**Screening films with (100) faces for a target work function**

Which of 12 films with (100) faces has a work function of 4.3 eV, within 0.1 eV? This was determined by calculating the work function of one candidate at a time in SIESTA with WC.

The following table lists the previously calculated mean nearest-neighbour distance of each candidate.

| candidate | crystal structure | film | mean nearest-neighbour distance (Å) |
|---|---|---|---|
| TiSi(100) | Cmmm | 5.5 Å | 2.6441 |
| Al4CuPt(100) | I422 | 6.1 Å | 2.5124 |
| In5Bi3Sb2(100) | – | 12 Å, Sb at the surface | 3.0792 |
| NbMo(100) | – | 8 Å, Mo at the surface | 2.6726 |
| MgPb(100) | – | 11 Å, Mg at the surface | 3.1580 |
| Ta2Nb5Mo3(100) | – | 8 Å, Ta at the surface | 2.6947 |
| In5Bi3P2(100) | – | 12 Å, P at the surface | 2.8282 |
| LiMgPb2(100) | – | 11 Å, Li at the surface | 3.0938 |
| Co2SiGe(100) | P2_1 | 8.9 Å | 2.3218 |
| WO2(100) | rutile | 10.0 Å | 1.9345 |
| ZrCuSiP(100) | P4/nmm | 3.6 Å | 2.3908 |
| LaRhGe3(100) | I4mm | 6.6 Å | 2.5859 |

Earlier results for films with (100) faces indicate that those with a larger mean nearest-neighbour distance mostly have a smaller work function, and the choice was guided by this.

A first calculation for NbMo(100) yields 3.4 eV. The value is too low. A candidate with a smaller mean nearest-neighbour distance, Co2SiGe(100) at 2.3218 Å, was calculated next and yields 4.5 eV. A linear estimate from the last two results places the target near a mean nearest-neighbour distance of 2.3856 Å. The closest remaining candidate is ZrCuSiP(100), at 2.3908 Å, which gives 4.5 eV. The value is too high. A candidate with a larger mean nearest-neighbour distance, Al4CuPt(100) at 2.5124 Å, was calculated next and yields 4.3 eV. The search therefore stops here, since this is the crystal that was sought.